This search aimed to find the biaxial strain in the (001) plane that brings the volume per atom of Si2GeN4 (Pm) to 11.224 Å³, within 0.020 Å³. All runs used PET-MAD-S 1.6 in UPET 0.3.1. Runs were only possible at -0.8, 0, +0.8 and +1.6 %.

Starting at 0 %, we obtained 11.012 Å³. Because stretching a crystal usually gives it more volume and the last result was too low, the next setting followed directly: +0.8 %. Its run gave 11.122 Å³. A straight line through the last two runs reached the target at about +1.54 %. The nearest available setting was +1.6 %, which gave 11.229 Å³. This was close enough to 11.224 Å³, which ended the search after three runs.